# Finding the pressure that gives Sb2Te3 (R-3m) a chosen lattice parameter a

For Sb2Te3 (R-3m), a lattice parameter a of 4.1998 Å is targeted, with a tolerance of 0.0090 Å. The pressure is varied, and each setting is calculated with PBE+D3(BJ) in VASP. The search is restricted to 0, 1.5, 3 and 6 GPa, since runs are possible at these settings alone.

Starting at 0 GPa, the calculation returns 4.2740 Å. The value obtained so far was too high. It is known that pressure usually shortens the lattice parameters. The next run therefore used 1.5 GPa, on the side this points to. It gave 4.2336 Å. A linear estimate puts the target at roughly 2.8 GPa. The nearest setting, 3 GPa, gives 4.1951 Å. With this result, the target of 4.1998 Å is met within the tolerance. The search is complete.